This search looks for the biaxial strain in the (001) plane at which the Fermi velocity of Co2NiPt (C2/m) comes to 2.99 ×10⁵ m/s, within 0.01 ×10⁵ m/s, using PBEsol in GPAW 26.7.0. We can run calculations only at 0, +1.2, +2.4 and +3.6 %.

The first run, at 0 %, gives 3.02 ×10⁵ m/s.

Because the first run already sits at an extreme setting and its value is too high, the search can only move in one direction. The next run takes +2.4 % and yields 2.95 ×10⁵ m/s.

The last two runs, joined by a straight line, point to roughly +1.0 %. At +1.2 %, the nearest available setting, the result is 2.98 ×10⁵ m/s.

The target of 2.99 ×10⁵ m/s is met within the tolerance, so no further run is needed.